The question is which of 14 crystals that contain iridium has a density of 11.3 g/cm³, within 0.3 g/cm³. The density is calculated for one candidate at a time with PBE in VASP 6.6.1. Here is the mean atomic mass of each candidate, known beforehand.

\begin{tabular}{lrr}
\hline
candidate & structure & mean atomic mass (u) \\
\hline
Mn6PdIr & P-6m2 & 78.5 \\
Al2PtIr & P4/mmm & 110.3 \\
PdIr4Si & P-6m2 & 150.6 \\
Co3Ir & P-6m2 & 92.3 \\
NiAgIr2 & P4mm & 137.8 \\
PdIrRu2Si2 & P-6m2 & 92.8 \\
HfNbIr2O8 & C2/m & 65.3 \\
Al4NiCuIr2 & Cmmm & 76.8 \\
PtIr2RuSi8 & Pmm2 & 75.4 \\
IrRu & Pmmn & 146.6 \\
Ag4Pt3Ir & P-6m2 & 151.1 \\
FeNiIr2 & P-6m2 & 124.7 \\
CoIr & P-3m1 & 125.6 \\
CuAgIrRu & P3m1 & 116.2 \\
\hline
\end{tabular}

Earlier results for crystals that contain iridium show that those with a higher mean atomic mass mostly have a higher density. This guides the choice of the next candidate. The first candidate is Ag4Pt3Ir, and its density comes out as 15.4 g/cm³. That is too high, so the next candidate should have a lower mean atomic mass: Al2PtIr, with 110.3 u. It gives 12.8 g/cm³. A linear estimate from the last two results gives a mean atomic mass of about 86.8 u. The closest remaining candidate is Co3Ir (92.3 u). Its result is 12.6 g/cm³. Since the value is too high, a lower mean atomic mass is needed. Mn6PdIr has 78.5 u and gives 11.1 g/cm³. This is the crystal that was looked for, so the search ends here.